Determination of the share of Ge replaced by Sb that sets the lattice parameter b of Ge3Sn2 (Cm)

At which share of Ge replaced by Sb does the lattice parameter b of Ge3Sn2 (Cm) come to 4.3286 Å, to within 0.0050 Å? Calculations with PBEsol in the unnamed plane-wave code are used to find out. Permitted settings for the runs: 0, 5.56, 8.33 and 16.67 %.

A first calculation at 16.67 % yields 4.3629 Å.

Run 1 was made at an extreme setting. Its result exceeds the target, which leaves the settings on one side as the only candidates. 8.33 % follows and yields 4.3285 Å.

This is within the tolerance, and the search ends.